## Locating a wanted linear thermal expansion coefficient at 300 K among crystals with the cubic Laves structure

The task is to find, among 14 crystals with the cubic Laves structure, the one with a linear thermal expansion coefficient at 300 K of 17.6 ×10⁻⁶/K within 0.5 ×10⁻⁶/K. Calculations with PBEsol in Quantum ESPRESSO 7.5 treat the candidates one by one. The table below lists the shear modulus for each candidate, taken from earlier calculations.

| candidate | shear modulus (GPa) |
|---|---|
| LaAl2 | 49 |
| CaPd2 | 44 |
| LaIr2 | 73 |
| ScAl2 | 74 |
| YAl2 | 64 |
| ZrMo2 | 60 |
| SrAl2 | 40 |
| YRh2 | 73 |
| TaV2 | 41 |
| MgCu2 | 51 |
| SrPd2 | 39 |
| NaAg2 | 28 |
| ZrW2 | 90 |
| CaAl2 | 45 |

For crystals with the cubic Laves structure, earlier results link a higher shear modulus to a smaller linear thermal expansion coefficient at 300 K in most cases. The choice of the next candidate follows this trend.

Starting with MgCu2, the search obtains 14.8 ×10⁻⁶/K. The result falls short of the target. The search moves to a lower shear modulus and takes SrAl2 (40 GPa), which gives 17.6 ×10⁻⁶/K. With this match, the search concludes after two runs.